At which pressure does BP (wurtzite) have a volume per atom of 11.556 Å³? A deviation of up to 0.030 Å³ is accepted. The search uses PET-MAD-S 1.6 calculations run in UPET. Calculations can be performed at 0, 2.5, 5, 7.5 and 10 GPa and at no other setting.

Run 1: 0 GPa. Result: 11.717 Å³.

Status: the value is too high. Known relation: pressure lowers the volume per atom. Next setting: 2.5 GPa. Result: 11.549 Å³.

This value is within the tolerance around the target of 11.556 Å³. The search is complete after two runs.

By interpolation, the setting for exactly 11.556 Å³ is about 2.40 GPa.